# Searching crystals that contain zinc for a target effective hole mass

This entry looks for an effective hole mass of 0.39 mₑ, to within 0.09 mₑ, among 12 crystals that contain zinc, calculating one candidate at a time with LDA in CP2K.

Known band gaps of the candidates, taken from earlier calculations:

| candidate | band gap (eV) |
|---|---|
| MgZn2Cd3Te6 (P31m) | 1.057 |
| V2Zn2O7 (C2/m) | 1.802 |
| Zn6Te4SeS (P-4m2) | 1.056 |
| Mg3ZnO4 (R-3m) | 3.236 |
| Zn4Pb4SeS7 (Cm) | 1.499 |
| ZnS (zinc blende) | 2.062 |
| Zn3Se2S (Imm2) | 1.415 |
| ZnCd3Te4 (P3m1) | 0.689 |
| Zn2AlAgSO3 (Cm) | 0.433 |
| Zn2GaAgS4 (I-42m) | 1.393 |
| CaZnO2 (Cmmm) | 1.639 |
| ZnGa2Te4 (I-4) | 0.891 |

Within crystals that contain zinc, earlier results mostly pair a larger band gap with a larger effective hole mass. The selection follows this.

1. Zn6Te4SeS is calculated first and gives 0.20 mₑ.
2. Since this falls short, a candidate with a larger band gap is chosen: MgZn2Cd3Te6 (1.057 eV), which returns 0.22 mₑ.
3. With the value too low, Zn2GaAgS4 comes next for its larger band gap of 1.393 eV, and it gives 0.44 mₑ.

This is the crystal we were looking for, so the search stops here.